To find the pressure that gives KSbF6 (P4_2/mcm) a minimum direct gap of 5.53 eV within 0.01 eV, I ran revTPSS calculations in VASP. These values rest on structures relaxed with PBEsol. We can only run the calculations at 0, 2.5, 5 and 10 GPa.

At 5 GPa, the first run gives 5.55 eV. The value lies above the target. To learn which way to go, a second run was made at 0 GPa, giving 5.43 eV. The results at 0 GPa and 5 GPa bracket the target. At 2.5 GPa, between them, the value is 5.49 eV. There is no setting that meets 5.53 eV within the tolerance. The results for the neighbouring settings 2.5 GPa and 5 GPa lie on either side of it, and neither is close enough. 5 GPa is the closer one, at 5.55 eV. Joining the two results with a straight line gives about 4.2 GPa for the target.